The question is at which pressure the band gap of CdS (wurtzite) reaches 1.17 eV, within 0.01 eV. Calculations with LDA in GPAW answer it. The available settings are limited to 0, 1.5, 3, 4.5 and 6 GPa.

We begin with a run at 0 GPa. This gives 1.02 eV.

The first run was made at a setting at one end of the range, and its value was too low, so only settings on one side remain. The next run therefore uses 1.5 GPa, which gives 1.06 eV.

Drawing a straight line through the last two results gives about 5.6 GPa for the target. The nearest setting available is 6 GPa. It yields 1.17 eV.

That meets the target of 1.17 eV. No further runs are needed.